Target: a volume per atom of 20.860 Å³ for Al2AsP (R3m), with a tolerance of 0.030 Å³. We vary the pressure and calculate each case with GFN1-xTB in tblite 0.8.0. The available runs are at 0, 0.5, 1, 1.5 and 2 GPa only.

The first run, at 0 GPa, gives 21.448 Å³. The current value is too high, and pressure lowers the volume per atom. So the next run uses 0.5 GPa. The result is 21.296 Å³. From the last two runs, a straight line gives about 1.93 GPa. Closest available is 2 GPa, which gives 20.874 Å³. That is inside the tolerance. No further runs are needed.